# Which of the crystals of space group Imm2 that contain phosphorus has the wanted minimum optical phonon frequency

We search 11 crystals of space group Imm2 that contain phosphorus for one with a minimum optical phonon frequency of 123.2 cm⁻¹. A deviation of up to 3.0 cm⁻¹ is accepted. Each candidate is calculated in turn with PET-MAD-S 1.6 in UPET. We already have the bulk modulus of each candidate from earlier calculations. The values are as follows.

\begin{tabular}{lr}
\hline
candidate & bulk modulus (GPa) \\
\hline
Ga3AsPN & 97.38 \\
Al3AsP2 & 75.11 \\
Al5As2P3 & 74.00 \\
Ga2BP3 & 99.73 \\
In5As4P & 57.08 \\
GaIn4P5 & 66.50 \\
In5SbP4 & 59.20 \\
Ga5As4P & 65.14 \\
Al3SbAsP & 64.21 \\
Al5As4P & 69.92 \\
Ta2AsP & 171.45 \\
\hline
\end{tabular}

Earlier results for crystals of space group Imm2 that contain phosphorus help here. In them, bulk modulus and minimum optical phonon frequency mostly increase together. The choice of candidate follows from this. We start with Ga2BP3. The calculation gives 114.6 cm⁻¹. Since the result is too low, the next candidate has a higher bulk modulus. It is Ta2AsP, whose bulk modulus is 171.45 GPa. The calculation gives 121.5 cm⁻¹. The value meets the target of 123.2 cm⁻¹. The search ends with this crystal.